For AlGa2In2P5 (R3m), the pressure is to be found at which the minimum direct gap equals 0.854 eV within 0.005 eV. Runs are made with PBE in Quantum ESPRESSO. The available settings are restricted to 0, 0.5, 1 and 1.5 GPa.

A first calculation is made at 0 GPa, with the result 0.759 eV. The first run was made at an extreme of the available settings, and the value obtained was too low. Only the settings on one side therefore remain, and 0.5 GPa is taken next. It gives 0.792 eV. From a straight line through the two latest points, the target is expected at about 1.44 GPa. A run at 1.5 GPa, the nearest possible setting, gives 0.855 eV. The tolerance is met, and no further runs are needed. In all, three runs were made.